**Finding a target density of states near the Fermi level among crystals that contain scandium**

The aim was to find which of 16 crystals that contain scandium had a density of states near the Fermi level of 1.1 states/eV per atom, within 0.1 states/eV per atom. The density of states near the Fermi level was calculated for one candidate at a time with PBE in GPAW 26.7.0. For each candidate, the mean nearest-neighbour distance from earlier calculations is given here.

| candidate | mean nearest-neighbour distance (Å) |
|---|---|
| RbScFeN2 (P-4m2) | 2.288 |
| ScInSn (half-Heusler) | 2.998 |
| Sc3InB (Pm-3m) | 2.535 |
| ScBN2 (C2/m) | 1.652 |
| CuScO2 (P4/mmm) | 2.057 |
| ScAg2 (I4/mmm) | 2.927 |
| ScNbH2 (Pmmm) | 1.945 |
| BaScSiGe (Amm2) | 2.796 |
| ScHf2V (Pmm2) | 2.990 |
| Sc2ZnSn (P4/mmm) | 2.963 |
| ScTaC2 (P6_3/mmc) | 2.254 |
| ScVSi4 (F222) | 2.561 |
| ScSn3As4 (Pm-3m) | 2.869 |
| ScTaC2 (R-3m) | 2.251 |
| Sr2ScVO6 (P4/mmm) | 2.099 |
| ScPd5 (F-43m) | 2.756 |

Among crystals that contain scandium, a larger mean nearest-neighbour distance mostly went with a higher density of states near the Fermi level in earlier results, and the search made use of this. The first candidate was CuScO2, with a density of states near the Fermi level of 0.3 states/eV per atom. To raise the value, a larger mean nearest-neighbour distance was needed. ScInSn, with a mean nearest-neighbour distance of 2.998 Å, came next and gave 1.0 states/eV per atom. The value was within the tolerance, so this crystal was taken as the result of the search.